# Minimum direct gap across crystals that contain lead

This page tracks a search among 11 crystals that contain lead. The goal is a minimum direct gap of 1.4 eV, give or take 0.1 eV. Candidates are calculated one by one with r2SCAN+rVV10 in VASP 6.6.1. For each candidate, the mean nearest-neighbour distance is known from earlier calculations. The table lists these values.

\begin{tabular}{lr}
\hline
candidate & mean nearest-neighbour distance (Å) \\
\hline
PbSnS2 (P3m1) & 2.7419 \\
PbTeO3 (P2\_1/m) & 2.0049 \\
PbTiO3 (cubic perovskite) & 2.1219 \\
Sc2PbB2O7 (R32) & 1.6043 \\
ZrTiPb2O6 (P4/mmm) & 2.1441 \\
HgPbSe2 (P-4m2) & 2.7519 \\
ScPbSbBr2 (P-6m2) & 2.9793 \\
Pb8Te3Se4S (Pm) & 3.0285 \\
PbZrO3 (cubic perovskite) & 2.2477 \\
ZnPbSe2 (Cm) & 2.5062 \\
Pb2SeS (P4/mmm) & 3.0169 \\
\hline
\end{tabular}

We pick candidates using earlier results for crystals that contain lead. In that group, a larger mean nearest-neighbour distance mostly means a smaller minimum direct gap.

The search begins with HgPbSe2, which gives 1.0 eV.

The value falls short. ZnPbSe2 has a smaller mean nearest-neighbour distance, namely 2.5062 Å. We calculate it and get 1.4 eV.

This is the crystal the search was after. It took two runs to find it.